# Locating the biaxial strain in the (0001) plane that yields a desired density for In5Sb2As2P (R3m)

The aim is a density of 5.12 g/cm³ (tolerance 0.01 g/cm³) for In5Sb2As2P (R3m), to be reached by varying the biaxial strain in the (0001) plane. Calculations use MACE-MPA-0 in MACE 0.3.16. Calculations are available only at -1, 0, +1 and +2 %.

At 0 %, the initial calculation yields 5.26 g/cm³.

+2 % is chosen next because the value is too high and stretching a crystal usually lowers its density. This run gives 5.13 g/cm³.

No further adjustment is required, as this result meets the tolerance.